## Mean nearest-neighbour distance of In2Au (antifluorite) as a function of biaxial strain in the (111) plane

Aim: to find the biaxial strain in the (111) plane at which the mean nearest-neighbour distance of In2Au (antifluorite) reaches 2.837 Å, within 0.001 Å. Method: r2SCAN calculations in the unnamed code. The protocol allows calculations at 0, +1, +2 and +3 % and at no intermediate or further settings.

Run 1, at 0 %, gives 2.847 Å. The first run used an end setting of the range and its result was too high, so only settings on one side remain. The next is +1 %, which gives 2.837 Å. The result agrees with the target of 2.837 Å to within the tolerance, so the search is complete after two runs.